The question addressed here was at which pressure the lattice parameter c of HfWN2 (P-6m2) would equal 5.730 Å to within 0.003 Å. It was answered with r2SCAN calculations in the unnamed plane-wave code. The grid of settings comprised 0, 2, 4 and 8 GPa only.

The first run, at 4 GPa, gave 5.758 Å. The result was too high. It is known that pressure usually shortens the lattice parameters. The search therefore moved to 8 GPa, and this run gave 5.730 Å. The value was within the tolerance, and the search was complete after two runs.